## Finding the biaxial strain in the (0001) plane at which Tl2SnAs2S6 (P-3) reaches a target volume per atom

The goal is a volume per atom of 25.9 Å³ for Tl2SnAs2S6 (P-3), within 0.1 Å³, by adjusting the biaxial strain in the (0001) plane. The runs below were done with r2SCAN in GPAW. The set of settings is fixed at -2.4, -1.2, 0, +1.2 and +2.4 %, and runs outside that set are not possible.

A first run at +1.2 % comes out at 26.3 Å³.
So far the result is too high, and because stretching a crystal usually gives it more volume, the search moves to 0 %. That run gives 25.9 Å³.
That is within tolerance of the target, so the search stops here.